Determination of the biaxial strain in the (010) plane at which HfTiNb2O8 (Cmm2) attains a target maximum atomic spin moment

It was to be determined at which biaxial strain in the (010) plane the maximum atomic spin moment of HfTiNb2O8 (Cmm2) comes to 0.656 μB within 0.010 μB. Calculations were performed with VASP at the PBEsol level. Runs are available at 0, +1.5, +3 and +4.5 % only.

The search was started at +1.5 %. The result was 0.589 μB. With the value below the target and only one run available, a second point was required. At 0 %, 0.487 μB was obtained.

The last two results, joined by a straight line, place the target at about +2.5 %. At +3 %, the nearest setting available, 0.661 μB was obtained. The tolerance is met, and the search is concluded with three runs in total.